Which share of Bi replaced by Sb brings the lattice parameter a of Bi2S2O (P4/nmm) to 3.9235 Å, give or take 0.0030 Å? Runs with r2SCAN+D3(BJ) in the unnamed plane-wave code settle it. The available runs cover 0, 5, 12.5 and 25 % and nothing in between.

At 25 %, the first calculation yields 3.9155 Å. With the first run at an extreme setting already falling short, the search can move in one direction only. It continues with 12.5 % and obtains 3.9295 Å. The search ends without a match. The target, 3.9235 Å, falls between the results for 12.5 % and 25 %, two adjacent settings, yet both miss it by more than the tolerance. The nearest result is 3.9295 Å, from 12.5 %. Drawing a straight line between the two results puts the target at roughly 17.9 %.